Selecting from aluminium-doped crystals by maximum gap near the Fermi level

For 11 aluminium-doped crystals, r2SCAN calculations in the unnamed code determine the maximum gap near the Fermi level one crystal at a time until one matches 2.5 eV within 0.1 eV. Each candidate already has a distance to the site's neighbours from earlier calculations. The table collects these values.

| candidate | crystal structure | defect | mean distance to neighbours (Å) |
|---|---|---|---|
| ZnGa2O4 | spinel | Al-doped, cell of 28 atoms | 1.8291 |
| CdCN2 | R-3m | Al-doped, cell of 64 atoms | 1.7107 |
| MgZn2CdS4 | P3m1 | Al-doped, cell of 32 atoms | 2.2832 |
| CdTe | P3_121 | Al-doped, cell of 24 atoms | 2.7215 |
| MgZn2Hg2Te5 | I-4m2 | Al-doped, cell of 50 atoms | 2.6612 |
| Ge3Sn | P3m1 | Al-doped, cell of 36 atoms | 2.5123 |
| ZnCd3SeS3 | Ima2 | Al-doped, cell of 32 atoms | 2.3281 |
| CdGeAs2 | I-42d | Al-doped, cell of 40 atoms | 2.4477 |
| ZrTi2Pb3O9 | Cmm2 | Al-doped, cell of 30 atoms | 1.7961 |
| Cu2ZnSnSe4 | I-4 | Al-doped, cell of 32 atoms | 2.4284 |
| Si3Ge5Sn2 | C2 | Al-doped, cell of 30 atoms | 2.4715 |

For aluminium-doped crystals, earlier results link a larger distance to the site's neighbours to a smaller maximum gap near the Fermi level in most cases, and the choice of the next candidate follows this trend. The first candidate is Al-doped Si3Ge5Sn2, with a maximum gap near the Fermi level of 0.7 eV. The result falls short of the target. We pick Al-doped ZnGa2O4, with a smaller distance to the site's neighbours of 1.8291 Å, and obtain 3.1 eV. The result exceeds the target. We pick Al-doped MgZn2CdS4, with a larger distance to the site's neighbours of 2.2832 Å, and obtain 2.5 eV. This crystal reaches the target of 2.5 eV within the tolerance, and the search stops.